## Finding a suitable formation energy among crystals that contain lithium

Which of 14 crystals that contain lithium has a formation energy of -1.0194 eV/atom, within 0.0800 eV/atom? To answer this, we calculate the formation energy with PBEsol in the unnamed plane-wave code, one candidate at a time.

The following table lists the candidates together with their mean atomic mass, which is already known.

| candidate | structure | mean atomic mass (u) |
|---|---|---|
| LiCuS | half-Heusler | 34.2 |
| Li2GaInO4 | C2/m | 32.8 |
| Li2CdSiO4 | Pmn2_1 | 27.3 |
| LiTi4CuS8 | F-43m | 37.0 |
| LiCl | rock salt | 21.2 |
| Li5In3O4 | Cm | 36.9 |
| LiGaGe | P6_3mc | 49.8 |
| Cs2LiGaH4F2 | C2/m | 38.5 |
| NaLiH4N2 | Fdd2 | 7.7 |
| LiGaSiSe4 | I-4 | 60.1 |
| Li3In2 | R-3m | 50.1 |
| Li4TaNbVBiO12 | R3 | 37.7 |
| Li2SiPb | P6_3/mmc | 62.3 |
| LiOsO3 | R-3c | 49.0 |

In earlier results for crystals that contain lithium, the mean atomic mass and the formation energy have mostly risen together, so that a higher mean atomic mass usually means a higher formation energy. We follow this pattern when choosing the next candidate. The search starts with LiCuS, which gives -0.7566 eV/atom. This is too high, so a crystal with a lower mean atomic mass comes next: Li2CdSiO4, with 27.3 u. It gives -2.2369 eV/atom. A linear estimate from the two most recent results suggests a mean atomic mass of roughly 33.0 u. The closest candidate left is Li2GaInO4, at 32.8 u, which yields -1.8869 eV/atom. After three runs, it is worth taking stock. The rule behind the search, together with the values computed so far, places the wanted mean atomic mass between 32.8 u and 34.2 u. None of the candidates left to try has a value in that interval, so the search stops at this point. Of the crystals computed, LiCuS came closest, at -0.7566 eV/atom.